**Finding a crystal with a chosen Fermi velocity among crystals of space group Immm**

The target is a Fermi velocity of 12.23 ×10⁵ m/s, within 0.30 ×10⁵ m/s, among 12 crystals of space group Immm. Calculations with PBE in VASP were done for one candidate at a time.

Earlier calculations give the mean nearest-neighbour distance for every candidate, as shown in the following table.

```
candidate	mean nearest-neighbour distance (Å)
ZrWGe2	2.647
TiRu3	2.551
ZrTaGe2	2.695
NbPt2	2.812
Al2Pb	2.925
Pt2Os	2.726
NiCu2	2.522
W3Mo	2.752
ZrHfGe2	2.756
AgRu3	2.584
Al2Ga	2.835
Pt2Mo	2.746
```

Earlier results for crystals of space group Immm show that those with a larger mean nearest-neighbour distance mostly have a higher Fermi velocity, and this was used to guide the choice of candidates.

1. I began with Pt2Mo, which gives 5.05 ×10⁵ m/s.
2. The result falls short of the target, so Al2Pb was chosen for its larger mean nearest-neighbour distance (2.925 Å). It gives 12.07 ×10⁵ m/s.

Since this is within the tolerance, the search ended here with the crystal that was being looked for, having needed two runs.